Sought: which of 13 crystals that contain selenium has a volume per atom of 34.31 Å³, within 0.40 Å³. The volume per atom is calculated with PBE in Quantum ESPRESSO 7.5, one candidate at a time.

Listed below is the mean atomic mass of each candidate, known beforehand.

```
candidate      structure  mean atomic mass (u)
Zn2Be2SeS3          P3m1                 40.49
CaMgTeSe             R3m                 67.74
Pb6Te5Se            C2/m                163.35
AuSbSe2             P3m1                119.17
ZnHg4Se5             R3m                126.26
Zn3Pb3TeSe3S2       P31m                103.86
Mg3HgSeS3           P3m1                 56.08
SrCuBiSe3           Cmcm                 99.51
HgPd2Se3           P-3m1                108.39
Pb5Te2SeS2          I4mm                143.43
Zn3Cd4Se7           Imm2                 85.61
Zn4CdSe5             R3m                 76.88
Sr4Se3O            Pm-3m                 75.42
```

The choice was guided by earlier results for crystals that contain selenium: where the mean atomic mass is higher, the volume per atom is mostly larger as well.

A first calculation, for HgPd2Se3, gives 21.85 Å³. The value lies below the target. A higher mean atomic mass is therefore sought, and Pb6Te5Se, at 163.35 u, gives 34.38 Å³. This crystal meets the target. The search was completed in two runs.